We want to find the shear strain between [010] and [100] at which AgMo (Cmmm) attains a mean nearest-neighbour distance of 2.623 Å, to within 0.001 Å. This is done with a series of calculations using AM05 in ABINIT 10.8.3. The settings available for the runs are limited to 0, +0.75, +1.5 and +2.25 %.

Starting at +2.25 %, we obtain 2.603 Å.

The first run already used a setting at one end of the available range, and its value came out too low. Only settings on one side of it are therefore left to try, so the search moves on to +1.5 %, which gives 2.612 Å.

From the last two points, a straight line hits the target at about +0.58 %. Running at +0.75 %, as close as the settings allow, yields 2.622 Å.

That is within the tolerance around the target of 2.623 Å, which brings the search to an end.